Goal: among 13 crystals that contain magnesium, find one whose elastic constant C44 is 49 GPa, allowing 2 GPa either way. We run PBEsol in the unnamed code for one candidate at a time. We start from the mean nearest-neighbour distance of the candidates, which earlier calculations have already provided.

```json
[
  {"candidate": "LiMgBi", "structure": "P4/nmm", "mean nearest-neighbour distance (Å)": 2.886},
  {"candidate": "Mg2Zn2CdSe5", "structure": "I-4m2", "mean nearest-neighbour distance (Å)": 2.506},
  {"candidate": "Mg2TiGeSe6", "structure": "R3", "mean nearest-neighbour distance (Å)": 2.539},
  {"candidate": "Mg2SiGeN4", "structure": "I-4", "mean nearest-neighbour distance (Å)": 1.855},
  {"candidate": "Li4MgHg2Ge", "structure": "R3m", "mean nearest-neighbour distance (Å)": 2.749},
  {"candidate": "MgS", "structure": "rock salt", "mean nearest-neighbour distance (Å)": 2.591},
  {"candidate": "MgZn4O5", "structure": "I-4", "mean nearest-neighbour distance (Å)": 1.969},
  {"candidate": "MgInAsSe", "structure": "R3m", "mean nearest-neighbour distance (Å)": 2.602},
  {"candidate": "MgZnSn2O6", "structure": "R3", "mean nearest-neighbour distance (Å)": 2.035},
  {"candidate": "MgRh2O4", "structure": "spinel", "mean nearest-neighbour distance (Å)": 2.018},
  {"candidate": "CaMg2Bi2", "structure": "P-3m1", "mean nearest-neighbour distance (Å)": 2.989},
  {"candidate": "MgGaInSe4", "structure": "R3m", "mean nearest-neighbour distance (Å)": 2.530},
  {"candidate": "MgHgS2", "structure": "P3m1", "mean nearest-neighbour distance (Å)": 2.478}
]
```

In earlier results for crystals that contain magnesium, the crystals with a lower elastic constant C44 were mostly the ones with a larger mean nearest-neighbour distance, so we use the mean nearest-neighbour distance to guide the search.

The first candidate is LiMgBi, and its elastic constant C44 comes out as 24 GPa.

That is too low, so we pick a crystal with a smaller mean nearest-neighbour distance next: MgInAsSe, whose mean nearest-neighbour distance is 2.602 Å. It gives 16 GPa.

The result for MgInAsSe went the wrong way, so the mean nearest-neighbour distance alone does not decide it. We continue with the search. To bring the value up, we choose a crystal with a smaller mean nearest-neighbour distance, namely MgHgS2 (2.478 Å). The result is 14 GPa.

The result for MgHgS2 moved away from the target, against the rule of thumb, so the mean nearest-neighbour distance is not all that counts here. We carry on with the search. Since that falls short, we go for a smaller mean nearest-neighbour distance. MgZnSn2O6, with a mean nearest-neighbour distance of 2.035 Å, gives 49 GPa.

So this crystal matches within the tolerance, and the search stops here.